Calculations with PET-OMAD-S in UPET were run to find the pressure that brings the lattice parameter c of NbMoN2 (P-3m1) to 5.717 Å, within 0.003 Å. Calculations can only be run at 0, 5, 10 and 15 GPa.

With the first setting, 0 GPa, the value is 5.738 Å. It is known that pressure usually shortens the lattice parameters. As the current value is too high, the next setting is 10 GPa, and it gives 5.699 Å. A straight line through the last two runs reaches the target at about 5.4 GPa. The nearest available setting is 5 GPa, which gives 5.718 Å. The target of 5.717 Å is met within the tolerance, and no further runs are needed.